For CoGe (P2_13), we seek the pressure giving a minimum optical phonon frequency of 150.65 cm⁻¹, with a tolerance of 0.50 cm⁻¹, from LDA calculations carried out in VASP. Calculations are available only at 0, 2, 4, 6 and 8 GPa.

At 0 GPa, the first calculation yields 145.48 cm⁻¹. Because the first run, at the end of the range, produced a value below the target, the search continued on the only side left. The run at 2 GPa gave 147.96 cm⁻¹.

A straight line through the last two runs reaches the target at about 4.2 GPa. The nearest available setting, 4 GPa, gives 150.37 cm⁻¹. With this, the search for 150.65 cm⁻¹ is complete after three runs.